Which of these 10 crystals that contain aluminium comes to an effective electron mass of 0.109 mₑ, within 0.010 mₑ? Each is calculated in turn with GLLB-SC using GPAW 26.7.0. Each crystal structure had been relaxed with PBEsol beforehand.

Known from earlier work, the band gap of each candidate is shown below.

| candidate | structure | band gap (eV) |
|---|---|---|
| AlGa2As3 | I-4m2 | 1.6 |
| AlGaAsP | Pc | 2.0 |
| AlInAs2 | I-42d | 1.7 |
| ScAlN2 | R-3m | 2.3 |
| AlInCu2Se4 | I-4 | 1.4 |
| AlGaO3 | R-3 | 6.7 |
| AlInO3 | R3 | 4.7 |
| NaAlTe2 | I4/mcm | 2.7 |
| AlP | wurtzite | 3.3 |
| Al2O3 | R3m | 7.3 |

For crystals that contain aluminium, previous calculations show a trend: the band gap and the effective electron mass mostly rise together. A larger band gap therefore suggests a larger effective electron mass.

The first candidate is AlP, with an effective electron mass of 0.335 mₑ. The result is above the target. We turn to AlInCu2Se4, whose band gap is smaller at 1.4 eV, and obtain 0.110 mₑ. That settles the search: this crystal is the one wanted.